## Setting the minimum direct gap of AlGaIn2S6 (P-6m2) by pressure

At what pressure does the minimum direct gap of AlGaIn2S6 (P-6m2) reach 1.52 eV, within 0.03 eV? Calculations with LAK in VASP answer this. All crystal structures had been relaxed with PBEsol before these calculations. Only 0, 1, 2 and 4 GPa are open to calculation.

Start at 0 GPa. This gives 1.28 eV.

The value from the first run is too low. That run used an extreme setting, so every remaining setting lies on one side. We try 2 GPa next and get 1.43 eV.

Assuming a straight line through the last two runs, the target falls at about 3.2 GPa. The nearest setting, 4 GPa, gives 1.57 eV.

The search ends without a match. The target, 1.52 eV, lies between the results for 2 GPa and 4 GPa, and both miss the tolerance. Closest: 4 GPa, giving 1.57 eV. Linear interpolation puts the target near 3.3 GPa.